We looked for the share of In replaced by Al that brings the Debye temperature of InN (zinc blende) to 692 K (tolerance 20 K), calculating with PBE in Quantum ESPRESSO. We can carry out calculations at 25, 50, 75 and 100 %, and at no other settings.

The first run, at 50 %, gives 538 K. That is too low, and one run does not show which way to go, so we tried 100 % next, which gives 920 K. Linearly, the target should lie near 70 %. The closest setting available is 75 %, and it gives 678 K. That is within the tolerance of the target, so the search stops here.